# Setting the mean nearest-neighbour distance of Zr2Ni (I4/mcm) through the pressure

The question is at which pressure the mean nearest-neighbour distance of Zr2Ni (I4/mcm) reaches 2.6445 Å, within 0.0020 Å. It is answered by calculations with PET-OMAD-S in UPET. At settings other than 0, 2, 4 and 6 GPa, no runs could be done.

The first run, at 0 GPa, gives 2.6747 Å. It is known that pressure usually brings the atoms closer together. With the current value too high, the search therefore moves to 2 GPa, where the result is 2.6593 Å. Drawing a straight line through the two most recent results gives an estimate of about 3.9 GPa. At the nearest available setting, 4 GPa, the value is 2.6455 Å. With this value the tolerance is met, and the search is complete.